# Locating the biaxial strain in the (010) plane at which Fe2NiPt (Pmm2) reaches a target volume per atom

Using LAMMPS 22 Jul 2025 with EAM, we locate the biaxial strain in the (010) plane at which Fe2NiPt (Pmm2) reaches a volume per atom of 11.647 Å³ to within 0.010 Å³. The available settings are limited to -1.5, -1, -0.5 and 0 %.

Our starting point is -1.5 %, with a result of 11.505 Å³. The current value is too low. Since stretching a crystal usually gives it more volume, the next run uses -1 % and gives 11.575 Å³. The last two runs define a straight line that meets the target at about -0.49 %. We therefore calculate at -0.5 %, the nearest option, which gives 11.644 Å³. The search therefore ends after three runs, since the result falls within the tolerance.